At which biaxial strain in the (001) plane would the volume per atom of CdCu2SnSe4 (I-42m) come to 26.036 Å³, within 0.030 Å³? We answered this with PBE runs in CP2K. Runs were possible only at 0, +1, +2 and +3 %.

We started at 0 %, which gave 25.846 Å³. The result so far was too low. It is known that stretching a crystal usually gives it more volume, so +2 % was chosen next and gave 26.198 Å³. From a straight line through the last two points, the target lay at about +1.1 %. The run at +1 %, the nearest setting, gave 26.028 Å³. The value was within the tolerance, which ended the search.

The table below lists all runs described above, in the order in which they were made.

```
strain (%)  volume per atom (Å³)
0                         25.846
2                         26.198
1                         26.028
```